The pressure required for a target volume per atom of GeSnPb2 (P3m1)

For GeSnPb2 (P3m1), the pressure is sought at which the volume per atom comes to 31.89 Å³ within 0.10 Å³. The runs use LDA in SIESTA 5.4.2. Calculations are available only at the following settings: 0, 1, 2 and 3 GPa.

Starting at 0 GPa, the value comes out as 34.05 Å³. It is known that pressure lowers the volume per atom. As the value is too high, the search moves to 1 GPa and obtains 33.24 Å³. A linear estimate from the last two runs points to about 2.7 GPa. The closest setting available is 3 GPa, which gives 31.89 Å³. With this value inside the tolerance, the search is complete after three runs.

The table lists each of these runs in sequence.

\begin{tabular}{lr}
\hline
pressure (GPa) & volume per atom (Å³) \\
\hline
0 & 34.05 \\
1 & 33.24 \\
3 & 31.89 \\
\hline
\end{tabular}